For Cu3Rh (Cmme), the question is at which pressure the volume per atom reaches 12.09 Å³, within 0.02 Å³. Calculations with PBEsol in VASP answer it one run at a time. It helps to keep in mind that the calculations cover just 0, 2, 4 and 6 GPa, and nothing beyond these settings.

A first calculation at 6 GPa yields 11.86 Å³. It is known that pressure lowers the volume per atom. Because the result obtained so far is too low, the next run uses 4 GPa, and it yields 11.97 Å³. Drawing a straight line through the two most recent results points to about 1.8 GPa. We take the closest setting, 2 GPa, and get 12.09 Å³. That result lies within the tolerance, and the search ends here, after three runs.